We searched for the biaxial strain in the (0001) plane that brought the volume per atom of In5BP2N4 (P3m1) to 16.392 Å³, within 0.040 Å³, using SevenNet-0+D3(BJ) calculations in SevenNet 0.13.0. Calculations were possible only at -2, -1, 0, +1 and +2 %, so the search was restricted to these settings.

Starting at 0 %, the calculation returned 16.575 Å³. The value at that point was too high. Since stretching a crystal usually gives it more volume, the next run used -1 %, which gave 16.383 Å³. That result was close enough to 16.392 Å³, so the search stopped after two runs. An interpolation between the runs gave about -0.95 % as the setting for exactly 16.392 Å³.